**Effect of share of Sn replaced by Si on the volume per atom of SnO2 (Pbcn), with a target value in view**

Using r2SCAN in the unnamed plane-wave code, I look for the share of Sn replaced by Si at which SnO2 (Pbcn) reaches a volume per atom of 10.6 Å³, within 0.2 Å³. Available settings: 0, 25, 50, 75 and 100 %. Calculations at other settings are not possible.

I start at 75 % and obtain 8.6 Å³. The value is below the target. To find the direction, I run a second point at 100 %, which gives 7.7 Å³. The linear estimate from the last two runs is about 19 %. I run the closest setting, 25 %, and get 10.7 Å³. This meets the target within the tolerance, which ends the search after three runs.